Goal: a band gap of 1.067 eV, within 0.100 eV, among 9 crystals with the wurtzite structure. Method TASK, program VASP, one crystal per run. Geometry from a prior relaxation with r2SCAN.

Table of candidates with mean atomic mass, known in advance:

```
candidate  mean atomic mass (u)
InN                          64
MgSe                         52
GaP                          50
InSb                        118
CdSe                         96
InBi                        162
AlAs                         51
GaN                          42
ZnO                          41
```

The choice of candidates relies on earlier results for crystals with the wurtzite structure, in which a higher mean atomic mass has mostly come with a smaller band gap.

Run 1, InBi: band gap 0.000 eV. This is too low, so the next candidate has a lower mean atomic mass: CdSe, with 96 u. It gives 2.049 eV. From the last two results, linearly, target at mean atomic mass ≈ 128 u. InSb comes closest with 118 u and gives 0.299 eV. Search closed without a match. From the results so far and the rule guiding the search, the wanted crystal should have a mean atomic mass between 96 u and 118 u. None of the untried candidates falls in that range. Closest result: InSb, at 0.299 eV. Stopped after three runs.